A wanted surface energy among films that contain manganese

Question: which of 9 films that contain manganese reaches a surface energy of 1.65 J/m², within 0.05 J/m²? Candidates are taken one by one and calculated with PBEsol in GPAW 26.7.0. Earlier calculations give the following values of mean nearest-neighbour distance for the candidates.

| candidate | crystal structure | film | mean nearest-neighbour distance (Å) |
|---|---|---|---|
| Mn2Sb(100) | P4/nmm | 5.8 Å | 2.5014 |
| MnGe(001) | P2_13 | 9.4 Å | 2.4121 |
| Mn2SiGe(100) | P2_1 | 4.6 Å | 2.3812 |
| CaMn2Ge2(100) | I4/mmm | 7.9 Å | 2.5091 |
| Mn2ZnAl(110) | P4/mmm | 7.7 Å | 2.5545 |
| LaMn2Si2(101) | I4/mmm | 3.7 Å | 2.4749 |
| MnNi2Sb(110) | Heusler | 4.2 Å | 2.4871 |
| NbMnP(010) | Pnma | 5.4 Å | 2.3758 |
| V2MnCo(110) | P4/mmm | 4.0 Å | 2.3101 |

In previous results for films that contain manganese, the surface energy is mostly lower when the mean nearest-neighbour distance is larger. That trend guides which candidate to try.

1. First calculated: MnNi2Sb(110), giving 1.24 J/m².
2. That is below the target, so the next candidate has a smaller mean nearest-neighbour distance: MnGe(001), at 2.4121 Å. It gives 1.66 J/m².

That matches the target 1.65 J/m² within the tolerance, and the search ends after two runs.